The workflow varies the biaxial strain in the (110) plane for NaCl (rock salt). It stops when the calculated minimum direct gap is within 0.01 eV of 7.98 eV. All runs use G0W0@PBE in VASP. The calculations start from structures that had already been relaxed with PBEsol. Only the settings 0, +0.75, +1.5 and +2.25 % are available for runs.

The first run is at 0 %. It gives 8.04 eV. An extreme setting was used first. Its result is too high. This leaves the settings on one side only. The workflow selects +1.5 % from them and obtains 7.91 eV.

The last two results define a straight line. This line meets the target at about +0.69 %. The next run uses the nearest setting, +0.75 %, and gives 7.98 eV. This value lies within the tolerance. The search is complete after three runs.